To find the share of Ca replaced by Sr that brings the maximum zone-centre vibration frequency of Ca3SbN (Pm-3m) to 295 cm⁻¹ within 8 cm⁻¹, a series of PET-OMAD-S calculations was run in UPET 0.3.1. Calculations are, however, available only at 0, 33.3, 66.7 and 100 %, so the answer must be drawn from these settings alone.

At 33.3 %, the calculation yields 316 cm⁻¹. The result lies above the target, but one run cannot indicate the direction to move. A second run at 66.7 % gives 277 cm⁻¹. No setting meets the requirement. The target of 295 cm⁻¹ lies between the results for 33.3 % and 66.7 %, which are neighbouring settings, but neither result is within the tolerance. The closer of the two is 66.7 %, with 277 cm⁻¹. Linear interpolation between them reaches the target at about 51 %.